We search for the pressure at which the volume per atom of CaTi2O5 (Pmmn) reaches 10.8 Å³ within 0.1 Å³, using PBE calculations in GPAW. The available settings are limited to 0, 5, 10 and 15 GPa.

At 0 GPa, the first calculation yields 13.4 Å³. The current value is too high. Since pressure lowers the volume per atom, the next run uses 10 GPa and gives 11.5 Å³. The last two runs define a straight line that meets the target at about 13.7 GPa. We therefore calculate at 15 GPa, the nearest option, which gives 10.8 Å³. The search therefore ends after three runs, since the result falls within the tolerance.